The maximum zone-centre phonon frequency without LO shift of crystals of space group P-6m2 that contain nitrogen and a search for a target value

We search 13 crystals of space group P-6m2 that contain nitrogen for one with a maximum zone-centre phonon frequency without LO shift of 1250.24 cm⁻¹. A deviation of up to 20.00 cm⁻¹ is accepted. Each candidate is calculated in turn with LDA in VASP 6.6.1. The following table gives one known value per candidate, the mean atomic mass.

```
candidate  mean atomic mass (u)
Al2PN                     24.74
YAlN2                     35.98
HfNbN2                    74.85
InAlN2                    42.45
InBAsN                    53.64
GaAlN2                    31.18
ScAlN2                    24.99
NbW2CN2                   83.44
TaNbN2                    75.47
ZrTaN2                    75.05
AlBAsN                    31.68
AlBN2                     16.45
BN                        12.41
```

Within crystals of space group P-6m2 that contain nitrogen, crystals with a higher mean atomic mass mostly show a lower maximum zone-centre phonon frequency without LO shift. This comes from earlier results. It guides which candidate we try. The first crystal tried is AlBAsN. The result is 959.41 cm⁻¹. Since the result is too low, the next candidate has a lower mean atomic mass. It is BN, whose mean atomic mass is 12.41 u. The calculation gives 1382.45 cm⁻¹. The last two results define a straight line. That line reaches the target at a mean atomic mass of about 18.43 u. Of the candidates left, AlBN2 is nearest (16.45 u). It yields 1256.73 cm⁻¹. This value is close enough to 1250.24 cm⁻¹. The search is complete after three runs.